Protocol: the strain along [0001] under uniaxial stress needed for a target band gap of Ga3InN4 (P3m1)

I want to find the strain along [0001] under uniaxial stress at which Ga3InN4 (P3m1) has a band gap of 0.830 eV, within 0.010 eV. For this, I run PBEsol calculations in Quantum ESPRESSO. The set of settings I can compute is fixed to -3, -2, -1 and 0 %, and no other setting can be checked.

I begin with a run at 0 % and obtain 0.691 eV. −2 % is my second choice: the first run sat at one end of the available settings and returned a value that was too low, so the remaining options all lie on one side. The run with −2 % gives 0.826 eV. This is close enough to 0.830 eV, so no further run is needed.